The target is a strain normal to the plane of -0.702 % ± 0.100 % for SrCaTi2O6 (I-42m). The biaxial strain in the (001) plane is varied, and each setting is evaluated with PBEsol in VASP. Only the settings -1.6, -0.8, +0.8 and +1.6 % can be used for the runs.

The first setting tested was +1.6 %, giving -1.008 %. It is known that a crystal that is stretched in a plane usually gets thinner across it. Because the current value is too low, -0.8 % was chosen next, and it yielded 0.554 %.

Joining the last two results by a straight line puts the target at roughly +1.13 %. At +0.8 %, the nearest available setting, the result was -0.519 %. No setting meets the target. The target of -0.702 % lies between the results for the neighbouring settings +0.8 % and +1.6 %, but neither is within the tolerance. The closest result, -0.519 %, was obtained with +0.8 %. Linear interpolation between the two results reaches the target at about +1.10 %.